# Determination of the strain along [100] under uniaxial stress that gives ZrTiPb2O6 (P4mm) a prescribed minimum direct gap

This entry determines the strain along [100] under uniaxial stress at which ZrTiPb2O6 (P4mm) attains a minimum direct gap of 2.273 eV, within a tolerance of 0.020 eV. The calculations use PBEsol and were run in SIESTA. Before these calculations, the structures were relaxed with a different method, PBE. The available settings are restricted to -1, 0, +1 and +2 %, and no intermediate values can be computed.

The search begins at 0 %, where the value obtained is 2.411 eV. As the result is too high and its dependence on the setting is not yet known, a second run is carried out at +1 %. The value obtained is 2.280 eV. This value lies within the tolerance, so no further runs are needed.